Density of Na6ZnSn2 (C2/m) as a function of biaxial strain in the (010) plane

Sought: the biaxial strain in the (010) plane that gives Na6ZnSn2 (C2/m) a density of 3.041 g/cm³ ± 0.006 g/cm³. Method: PBEsol. Program: VASP. Calculations are available only at -2.4, -1.6, -0.8 and 0 %.

The first run, at −0.8 %, gives 3.000 g/cm³.

It is known that stretching a crystal usually lowers its density. As the value so far is too low, the search continued with −2.4 %. The result was 3.080 g/cm³.

The straight line through the previous two results meets the target at roughly −1.62 %, so the next run is at −1.6 %, the closest setting available. It gives 3.039 g/cm³.

This satisfies the tolerance for the target value 3.041 g/cm³, and the search ends after three runs.